This search looks for a mean nearest-neighbour distance of 2.15 Å, within 0.02 Å, among 11 crystals that contain nickel. Each candidate is calculated in turn with CHGNet 0.3.0 in the chgnet package. The table below lists the known mean atomic mass of each candidate.

```
candidate    structure  mean atomic mass (u)
FeNi4Ru3          R-3m                 74.23
MnNi2O3          P-3m1                 36.72
ScNi         CsCl type                 51.82
NiO               R-3m                 37.35
NiAu              C2/m                127.83
Ti4Ni3PtSi4         Pm                 56.25
Ni3Se2             R32                 66.80
CoNiPt            P3m1                104.24
CoNi             Fd-3m                 58.81
NiSnPF          P4/mmm                 56.84
La2TiNiO6        Fm-3m                 48.04
```

Previous results on crystals that contain nickel indicate that the mean nearest-neighbour distance is mostly larger where the mean atomic mass is higher. The search relies on this trend.

1. We compute NiAu first and obtain 2.57 Å.
2. The value lies above the target, so we move to a lower mean atomic mass. FeNi4Ru3 has 74.23 u and gives 2.56 Å.
3. The result is too high. We therefore pick a crystal with a lower mean atomic mass: MnNi2O3, at 36.72 u. It gives 2.15 Å.

It matches 2.15 Å within the tolerance. The search ends after three runs.